We want the pressure at which the lattice parameter a of AlCu2Au (Heusler) comes to 5.98 Å, give or take 0.01 Å. Calculations with PET-OMat-S in UPET 0.3.1 should tell us. Keep in mind that the calculations can only be done at 0, 2.5, 5 and 7.5 GPa.

At 0 GPa, the first result is 6.08 Å. So far the result is too high. We know that pressure usually shortens the lattice parameters, so that points to 2.5 GPa as the next setting. It gives 6.05 Å. A straight line through the last two runs reaches the target at about 8.3 GPa. The nearest available setting is 7.5 GPa, which gives 5.98 Å. Close enough to the target of 5.98 Å, so we are done after three runs.